I am looking for a crystal among 8 crystals that contain scandium whose volume per atom is 14.4 Å³, give or take 0.2 Å³. Each candidate is calculated separately with MACE-MPA-0 in MACE 0.3.16. Known values of the mean atomic mass for all candidates:

```
candidate	mean atomic mass (u)
ScGaO3 (Pnma)	33
Ba2ScTaO6 (P4/mmm)	60
Y3Sc2AlN6 (P3m1)	39
ScAl2Ga2InN6 (Cm)	36
Sc2Sn2O7 (C2/m)	40
Y3Sc2GaN6 (P3m1)	43
ScH2 (fluorite)	16
Sc2Zn4FeGe2 (I4/mmm)	61
```

For crystals that contain scandium, earlier results link a higher mean atomic mass to a larger volume per atom in most cases. That guided which candidate I took.

The first calculation, for Y3Sc2GaN6, gives a volume per atom of 12.8 Å³.

That is too low, so the next candidate should have a higher mean atomic mass. I chose Ba2ScTaO6, whose mean atomic mass is 60 u. It gives 14.5 Å³.

This crystal meets the criterion, so I stopped after two runs.